Dependence of the effective electron mass of W3MoSe5S3 (P3m1) on the biaxial strain in the (0001) plane

For W3MoSe5S3 (P3m1), the biaxial strain in the (0001) plane is varied until the calculated effective electron mass equals 0.523 mₑ within 0.008 mₑ. All runs use PBE+D3(BJ) in VASP. Calculations are available only at the settings -3.6, -2.4, -1.2 and 0 %.

The initial run is made at 0 % and gives 0.640 mₑ. First run: extreme setting, value too high. Only the settings on one side remain, so −1.2 % comes next. Result: 0.571 mₑ. From the last two runs, a linear estimate puts the target at roughly −2.0 %. At −2.4 %, the nearest setting available, the result is 0.527 mₑ. This meets the target of 0.523 mₑ within the tolerance, and the search concludes after three runs.

All of the runs described so far are collected in the following table in the order in which they were made.

| strain (%) | electron mass (mₑ) |
|---|---|
| 0 | 0.640 |
| −1.2 | 0.571 |
| −2.4 | 0.527 |